Using PBE in VASP, we work through 14 crystals of three elements, one at a time, in search of an elastic constant C11 of 442.03 GPa within 10.00 GPa. For each candidate, the volume per atom is already known from earlier calculations:

| candidate | volume per atom (Å³) |
|---|---|
| MgCdSe2 (R3m) | 28.3 |
| Cu2SeO (P-4m2) | 15.6 |
| NbAlO4 (I4_1/a) | 9.9 |
| ZrTiC2 (P4/mmm) | 11.7 |
| CsPbCl3 (cubic perovskite) | 37.4 |
| TiHgN2 (P3m1) | 14.7 |
| TiMoC (P3m1) | 12.7 |
| Al2AsP (R-3m) | 17.5 |
| MnCdS2 (P-3m1) | 19.3 |
| Al4As3P (P3m1) | 22.8 |
| TaCdO3 (cubic perovskite) | 13.1 |
| ScAlO3 (R32) | 10.3 |
| MgAlAg2 (Heusler) | 17.3 |
| Nb2CO (P3m1) | 13.8 |

Earlier results for crystals of three elements show that those with a larger volume per atom mostly have a lower elastic constant C11. This guides the choice of candidates. We calculate MnCdS2 first and obtain 109.84 GPa. The result is too low. A smaller volume per atom points to NbAlO4, with 9.9 Å³, and the calculation gives 449.15 GPa. This crystal meets the target of 442.03 GPa, and the search stops.